Finding the strain along [100] under uniaxial stress that gives NbW2Si6 (C222) a chosen density

The target is a density of 8.412 g/cm³ for NbW2Si6 (C222), within 0.008 g/cm³, and the variable to adjust is the strain along [100] under uniaxial stress. Each run was a calculation with PBEsol in Quantum ESPRESSO. For this part of the report, the only settings that could be modelled were 0, +1, +2 and +3 %.

At 0 %, the first calculation gives 8.520 g/cm³. It is known that stretching a crystal usually lowers its density. As the result up to this point was too high, this pointed towards +1 %, which gave 8.464 g/cm³.

The last two runs, joined by a straight line, point to about +1.9 %. At +2 %, the closest setting to that, the value is 8.409 g/cm³. This is close enough to 8.412 g/cm³ to meet the tolerance, and so the search ended.

All the calculations mentioned so far are collected in the table below, in chronological order.

| strain (%) | density (g/cm³) |
|---|---|
| 0 | 8.520 |
| 1 | 8.464 |
| 2 | 8.409 |